This section looks for the biaxial strain in the (0001) plane that brings the density of states near the Fermi level of ZnCoSO (P3m1) to 0.675 states/eV per atom within 0.005 states/eV per atom. Each run is a PBEsol calculation in VASP. You can pick from -2.4, -1.2, 0, +1.2 and +2.4 %, and no other settings are possible for the runs.

Our starting point is 0 %, with a result of 0.651 states/eV per atom. We are below the target and do not yet know which way to go, so we also run at -1.2 %. That gives 0.625 states/eV per atom. A straight line through the last two runs reaches the target at about +1.1 %. The nearest setting available is +1.2 %, which gives 0.677 states/eV per atom. This is within the tolerance of the target, so the search stops here.